Which pressure gives ZnCuH3 (cubic perovskite) a lattice parameter a of 3.436 Å? A deviation of up to 0.008 Å is accepted. The lattice parameter a is calculated with PET-OMat-S in UPET. Calculations can be done for 0, 3, 6 and 12 GPa and for no other setting.

The first run, at 0 GPa, gives 3.516 Å. The result is too high, and pressure usually shortens the lattice parameters. So 6 GPa is the next setting. It yields 3.431 Å.

This meets the target, 3.436 Å, within the tolerance. The search took two runs. Between the runs, interpolation gives about 5.65 GPa for exactly 3.436 Å.